## Tuning the volume per atom of Mn2CoNi (Pmmm) by biaxial strain in the (100) plane

Calculations with PBE in Quantum ESPRESSO serve to establish the biaxial strain in the (100) plane at which Mn2CoNi (Pmmm) attains a volume per atom of 11.552 Å³, within 0.030 Å³. The available runs are restricted to the settings 0, +0.75, +1.5 and +2.25 %.

Starting at +1.5 %, the calculation returns 11.500 Å³.

The last value was too low. Because stretching a crystal usually gives it more volume, the search continued at +2.25 %, where the value is 11.634 Å³.

The results for +1.5 % and +2.25 % enclose the target of 11.552 Å³, but both miss it by more than the tolerance, and no other setting lies between them. The best available result is 11.500 Å³, for +1.5 %. A linear estimate puts the target at about +1.79 %.